For LuNiSb (half-Heusler), I searched for the pressure that gives a density of 10.70 g/cm³ within 0.03 g/cm³, using calculations with PBEsol in GPAW. Only 0, 2, 4 and 8 GPa could be used as settings in my runs.

For a starting point I chose 0 GPa. This gave 10.03 g/cm³.

The value so far was too low. Since pressure raises the density, I moved to 2 GPa, which gave 10.21 g/cm³.

Using the last two runs for a linear estimate, I expected the target at roughly 7.4 GPa. At 8 GPa, the closest setting I had, the result was 10.69 g/cm³.

The result is within the tolerance, which ended the search after three runs.

Here are all the runs described above, in the order in which I carried them out.

| pressure (GPa) | density (g/cm³) |
|---|---|
| 0 | 10.03 |
| 2 | 10.21 |
| 8 | 10.69 |